**Worked example: finding the strain along [110] under uniaxial stress at which MnSi (P2_13) reaches a chosen transverse strain**

Let us find the strain along [110] under uniaxial stress at which MnSi (P2_13) reaches a transverse strain of 0.26 %, to within 0.05 %. We try settings one at a time, calculating each with VASP 6.6.1 at the PBEsol level. Only the settings -2.4, -1.2, +1.2 and +2.4 % are open to us, so we work with these.

As a starting point we take +2.4 %, which gives -0.51 %. The value so far is too low. Since a crystal that is stretched in one direction usually shrinks across it, the next setting should be -1.2 %. It gives 0.26 %. That is within the tolerance of the target, so no further runs are needed.